For BP (zinc blende), the pressure is sought at which the elastic constant C11 equals 348 GPa, with a tolerance of 4 GPa. The values are obtained from calculations with PBEsol in VASP. Results can be obtained at 0, 5, 10 and 20 GPa, and at no other settings.

The first run, at 10 GPa, gives 390 GPa. The result lies above the target. Since one run alone does not show which way to go, a further calculation follows at 0 GPa. It yields 346 GPa. With this result the target of 348 GPa is met within the tolerance, and the search is complete.